Matching a target isotopically pure lattice thermal conductivity at 300 K within crystals of three elements

Which of 14 crystals of three elements comes to an isotopically pure lattice thermal conductivity at 300 K of 61 W/(m K), give or take 2 W/(m K)? To find out, PBEsol calculations in GPAW 26.7.0 are run for one candidate at a time. Values of the Debye temperature from earlier calculations are available for all candidates and are shown below.

| candidate | structure | elastic Debye temperature (K) |
|---|---|---|
| Ca2AsBr | R-3m | 267.02 |
| RbYS2 | R-3m | 308.38 |
| LuBO3 | R-3c | 460.36 |
| NaLi2As | Heusler | 399.46 |
| CaMg2P2 | P-3m1 | 509.69 |
| CaHgF4 | P4/mmm | 295.58 |
| CsLaSe2 | R-3m | 195.09 |
| NaBeBi | P6_3/mmc | 227.60 |
| Zn2TeSe | P-4m2 | 246.14 |
| NaLi7Se4 | P-43m | 346.89 |
| Cs2PtCl6 | Fm-3m | 137.07 |
| AlCuO2 | R-3m | 612.06 |
| LiZnP | half-Heusler | 507.95 |
| ZrGeC2 | P3m1 | 434.10 |

Within crystals of three elements, previous results suggest that a higher Debye temperature usually comes with a higher isotopically pure lattice thermal conductivity at 300 K, so the Debye temperature serves as a guide.

The calculation for CaMg2P2, the first candidate, yields an isotopically pure lattice thermal conductivity at 300 K of 8 W/(m K).

As the result is too low, the search moves to a higher Debye temperature and takes AlCuO2 (612.06 K), which comes out at 61 W/(m K).

With this the result falls inside the tolerance, which identifies the crystal that was looked for.